We look for the biaxial strain in the (001) plane at which the longitudinal speed of sound of Na2Se (antifluorite) equals 3.989 km/s, allowing a tolerance of 0.010 km/s. The answer comes from calculations with PBEsol in Quantum ESPRESSO 7.5. For this question, results exist at 0, +1, +2 and +3 % only.

Run one is made at 0 %. It gives 4.130 km/s. The search began at one boundary of the settings, where the value proved too high. Moving to the only side left, it tries +1 % and finds 4.079 km/s. Drawing a straight line through the last two points gives about +2.8 % for the target. The nearest setting we can use is +3 %. It gives 3.963 km/s. With the target bracketed by the runs at +1 % and +3 %, the next setting is +2 %, between them. This gives 4.020 km/s. No available setting meets the target. Of the neighbouring settings +2 % and +3 %, whose results bracket 3.989 km/s, neither is close enough, and +3 % comes nearest with 3.963 km/s. Linear interpolation between them puts the target at about +2.5 %.